Hf3Nb2C5 (R-3m): adjusting pressure to reach a set lattice parameter a

Goal: a lattice parameter a of 3.2227 Å (within 0.0020 Å) for Hf3Nb2C5 (R-3m), reached by changing the pressure. Calculations were done with r2SCAN in the unnamed plane-wave code. Runs were only possible at 0, 2.5, 5 and 10 GPa.

The search began at 5 GPa. The result was 3.2120 Å.

Because pressure usually shortens the lattice parameters and the last result was too low, the next setting followed directly: 2.5 GPa. Its run gave 3.2214 Å. This was close enough to 3.2227 Å, which ended the search after two runs.